### Which of the crystals that contain molybdenum has the wanted shear modulus

Task: among 10 crystals that contain molybdenum, find one with a shear modulus of 6 GPa, within 1 GPa. Each candidate is calculated in turn with SevenNet-l3i5+D3(BJ) in SevenNet. The mean nearest-neighbour distance of every candidate is known from earlier calculations. Here they are.

| candidate | structure | mean nearest-neighbour distance (Å) |
|---|---|---|
| WMo3Te2SeS5 | Pm | 2.465 |
| MoTeSe | P-6m2 | 2.627 |
| WMo3Te2Se6 | Pm | 2.564 |
| W2Mo2SeS7 | P3m1 | 2.418 |
| WMo3S8 | Pm | 2.401 |
| WMoSe2S2 | P-6m2 | 2.473 |
| Rb3Mo2Cl9 | P6_3/mmc | 2.648 |
| W3MoSe2S6 | Cm | 2.425 |
| WMo3Te2S6 | Pm | 2.458 |
| Mo4Te3SeS4 | Cm | 2.496 |

For crystals that contain molybdenum, those with a larger mean nearest-neighbour distance mostly have a lower shear modulus. This guides the choice. The calculation for WMo3Te2Se6 comes first. It gives a shear modulus of 18 GPa. That is too high. So a crystal with a larger mean nearest-neighbour distance is next: Rb3Mo2Cl9, with 2.648 Å. It gives 6 GPa. This crystal fits. The search stops here.